# Screening crystals of space group Pmmn by their formation energy

The target is a formation energy of -0.54 eV/atom, with a tolerance of 0.04 eV/atom. There are 12 crystals of space group Pmmn to choose from. We calculate them one at a time, with PBEsol in GPAW 26.7.0. Before we start, let us look at what is known. Earlier calculations provide the mean nearest-neighbour distance of each candidate. The table lists them.

```
candidate  mean nearest-neighbour distance (Å)
SrCu2O3                                 2.0121
TiAl2                                   2.7923
LiCuAsCl                                2.3688
HfNb3C4                                 2.2250
ZrHfC2                                  2.3135
TaNi3                                   2.5012
MgCu2O3                                 1.9355
AlCu3                                   2.5621
HfTaSi2                                 2.6223
GaPt2Bi                                 2.6099
WMoSi4                                  2.5921
ZrNbC2                                  2.2448
```

For crystals of space group Pmmn, a larger mean nearest-neighbour distance mostly goes with a higher formation energy. Earlier results show this. It helps us pick the next candidate. The first candidate is HfNb3C4. Its formation energy comes out as -0.61 eV/atom. The target is higher than this. We move to a crystal with a larger mean nearest-neighbour distance. That is ZrNbC2, at 2.2448 Å. The result is -0.81 eV/atom. This step did not help. The result for ZrNbC2 went the wrong way. The mean nearest-neighbour distance is only a rough guide. So we keep searching. To raise the value, LiCuAsCl is calculated (mean nearest-neighbour distance 2.3688 Å, larger): -0.71 eV/atom. By a straight line through the last two points, the target lies near 2.5796 Å in mean nearest-neighbour distance. WMoSi4 (2.5921 Å) is nearest and gives -0.52 eV/atom. Here we have found the crystal we were looking for. No more candidates need checking.